The maximum gap near the Fermi level of caesium-doped crystals: selecting a candidate with a desired value

Among 9 caesium-doped crystals, a crystal is sought with a maximum gap near the Fermi level of 3.897 eV, within a tolerance of 0.100 eV. The maximum gap near the Fermi level of each candidate is calculated in turn with r2SCAN, using VASP.

For each candidate, the distance to the site's neighbours has been determined in earlier calculations. These values are collected below.

| candidate | crystal structure | defect | mean distance to neighbours (Å) |
|---|---|---|---|
| KCl | rock salt | Cs-doped, cell of 32 atoms | 3.32 |
| RbKH2 | P4/mmm | Cs-doped, cell of 32 atoms | 3.10 |
| K3TaO8 | I-42m | Cs-doped, cell of 24 atoms | 2.89 |
| K2SiF6 | Fm-3m | Cs-doped, cell of 36 atoms | 3.01 |
| KSn2Cl5 | I4/mcm | Cs-doped, cell of 32 atoms | 3.54 |
| CaClF | P4/nmm | Cs-doped, cell of 24 atoms | 2.84 |
| K2Ge2Pb2O7 | P-3 | Cs-doped, cell of 39 atoms | 3.08 |
| KH | rock salt | Cs-doped, cell of 32 atoms | 3.01 |
| K3Nb3B2O12 | P31m | Cs-doped, cell of 40 atoms | 3.14 |

In earlier results for caesium-doped crystals, the distance to the site's neighbours and the maximum gap near the Fermi level mostly move in opposite directions, those with a larger distance to the site's neighbours having a smaller maximum gap near the Fermi level. This serves as a guide to the choice.

The first calculation, for Cs-doped K2SiF6, gives a maximum gap near the Fermi level of 8.479 eV.

The result lies above the target. A candidate with a larger distance to the site's neighbours is therefore selected, namely Cs-doped KSn2Cl5, at 3.54 Å, and its calculation yields 3.241 eV.

The result lies below the target. A candidate with a smaller distance to the site's neighbours is therefore selected, namely Cs-doped KCl, at 3.32 Å, and its calculation yields 5.756 eV.

The search concluded without a result after three runs. Taken together with the guiding criterion, the computed values indicate a distance to the site's neighbours between 3.32 Å and 3.54 Å for the sought crystal, but no untried candidate lies within that range. Of the crystals studied, Cs-doped KSn2Cl5 came nearest, with 3.241 eV.